# Finding the biaxial strain in the (001) plane that gives SrCu2Sb2 (P4/nmm) a chosen volume per atom

The question is this. At what biaxial strain in the (001) plane does the volume per atom of SrCu2Sb2 (P4/nmm) reach 21.943 Å³, within 0.020 Å³? We answer it with PBEsol calculations in VASP. Calculations can be run at -1, -0.5, 0, +0.5 and +1 %, and at no other setting.

At 0 %, the starting point, the value is 21.839 Å³. So far the value is too low. Since stretching a crystal usually gives it more volume, the search moves to +1 %. The result is 22.049 Å³. From the last two runs, a linear estimate gives roughly +0.50 %. The closest setting we can use is +0.5 %. There the value is 21.943 Å³. This is within the tolerance, so the search ends.